Which pressure gives CO2 (rutile) a band gap of 7.97 eV, within 0.03 eV, is the question here, and calculations with HLE16 in VASP 6.6.1 settle it. A prior relaxation with HSE06+D3 supplies the crystal structures for these calculations. Only the settings 0, 1, 2 and 4 GPa enter the calculations, so the answer must come from among them.

The first run, at 4 GPa, gives 7.74 eV. With the first run at the edge of the range and its value too low, every remaining candidate lies on one side. The search turns to 2 GPa and obtains 7.95 eV. The value now falls within the tolerance, which ends the search after two runs.